Finding the biaxial strain in the (0001) plane that gives SiSn (P-6m2) the wanted density

At which biaxial strain in the (0001) plane does the density of SiSn (P-6m2) reach 4.522 g/cm³, within 0.009 g/cm³? We answered this with calculations using PBE+D3(BJ) in CP2K 2026.2. Calculations are available only at -2.4, -1.6, -0.8 and 0 %, so the answer is limited to these settings.

The first run, at −2.4 %, gives 4.649 g/cm³.

It is known that stretching a crystal usually lowers its density. As the value so far is too high, the search turned to −0.8 %, where the result was 4.523 g/cm³.

This lies within the tolerance around the target of 4.522 g/cm³, so the search ends after two runs.